## Locating a prescribed minimum direct gap within crystals that contain gallium

The aim is to find, among 12 crystals that contain gallium, one with a minimum direct gap of 3.929 eV, within 0.100 eV. Candidates are calculated one after the other with r2SCAN in the unnamed code. All calculations start from structures relaxed earlier with PBEsol.

For each candidate, the mean atomic mass is known in advance. The table lists it.

```
candidate	mean atomic mass (u)
GaBiS3 (R3c)	75
YGaO3 (C2/m)	41
LuAl2GaO6 (C2/m)	39
GaInAsP (Cm)	73
Al2GaN3 (Cmc2_1)	28
Ga2In2SbP3 (Cm)	73
AlGaIn2As4 (Cm)	78
Al2GaIn2P5 (R3m)	51
Al4Ga4As5P3 (Pm)	53
Ga5InP6 (Cm)	54
Sc2AlGa2N5 (I-4m2)	33
AlGa4InAs2P4 (Cm)	58
```

The choice of the next candidate follows a trend from earlier results for crystals that contain gallium: where the mean atomic mass is higher, the minimum direct gap is mostly smaller.

The calculation for Sc2AlGa2N5 comes first and yields 2.709 eV. Below target, so the next candidate is Al2GaN3, with a lower mean atomic mass of 28 u. It gives 3.900 eV. This crystal is the one sought, and the search stops after two runs.